The aim is to find, among 15 films that contain tungsten, a crystal whose surface energy equals 1.34 J/m² to within 0.10 J/m². Candidates are evaluated successively by r2SCAN calculations with the unnamed plane-wave code. Earlier calculations provide the mean nearest-neighbour distance for every candidate, as summarised in the following table.

| candidate | crystal structure | film | mean nearest-neighbour distance (Å) |
|---|---|---|---|
| VW3(010) | Cmmm | 8.9 Å | 2.64 |
| W2SiGe(11-20) | P-6m2 | 4.7 Å | 2.47 |
| Ti5Ru4W(101) | P4/mmm | 9.0 Å | 2.55 |
| In2WO6(001) | P4_2/mnm | 9.6 Å | 1.96 |
| TiWPC(11-20) | R3m | 9.4 Å | 2.16 |
| TaW3Mo(010) | Fmm2 | 6.7 Å | 2.71 |
| WMoN2(10-10) | P-3m1 | 9.8 Å | 2.11 |
| W2C(010) | Pbcn | 9.1 Å | 2.08 |
| MgWO4(010) | P2/c | 11.5 Å | 1.86 |
| WGe2(100) | I4/mmm | 5.0 Å | 2.54 |
| TaWN2(100) | Imm2 | 5.8 Å | 2.09 |
| ScWO4(010) | Cmmm | 6.9 Å | 1.97 |
| W2Si3Ge(010) | Amm2 | 11.5 Å | 2.54 |
| W2B(101) | I4/mcm | 7.2 Å | 2.28 |
| Ta5RuW4(110) | P4/mmm | 6.8 Å | 2.71 |

Among films that contain tungsten, previous calculations indicate that a larger mean nearest-neighbour distance generally accompanies a higher surface energy, and the selection is made accordingly.

The search starts with TiWPC(11-20), which gives 2.13 J/m². This result is too high, so a crystal with a smaller mean nearest-neighbour distance is chosen next: In2WO6(001), with a mean nearest-neighbour distance of 1.96 Å. It gives 1.36 J/m². Accordingly, this is the crystal in question, and the search ends here.